Finding the strain along [100] under uniaxial stress at which GaInP2 (Cm) reaches a target band gap

We want to know at which strain along [100] under uniaxial stress the band gap of GaInP2 (Cm) comes to 0.773 eV, allowing 0.006 eV either way. PBEsol calculations in SIESTA 5.4.2 will tell us. For the geometry, we used structures that had already been relaxed with PBE. Keep in mind that runs exist for -0.75, 0, +0.75 and +1.5 % only.

At +1.5 %, the first calculation gives 0.648 eV. With 0 %, the next run gives 0.735 eV. This is the only direction left, because the first run used the last setting at one end of the range and its value was too low.

Fitting a straight line through the last two runs gives about -0.66 % for the target. The next run is therefore at -0.75 %, the nearest available setting, and gives 0.771 eV. This lies within the tolerance of the target, so no further runs are needed.